At which pressure does the lattice parameter a of Nb (bcc) reach 3.2673 Å, within 0.0020 Å? Runs with vdW-DF-cx in Quantum ESPRESSO 7.5 answer this. The choice is limited to 0, 2, 4 and 6 GPa, since calculations are possible at these settings and at no others.

The first run, at 4 GPa, gives 3.2502 Å.
It is known that pressure usually shortens the lattice parameters. Because the current value is too low, the next run used 0 GPa and obtained 3.2734 Å.
With the target between the results at 0 GPa and 4 GPa, the run at 2 GPa follows and gives 3.2615 Å.
No available setting meets the tolerance. The target of 3.2673 Å falls between the results of the adjacent settings 0 GPa and 2 GPa, with 2 GPa the closer at 3.2615 Å. By linear interpolation the target would be reached at about 1.0 GPa.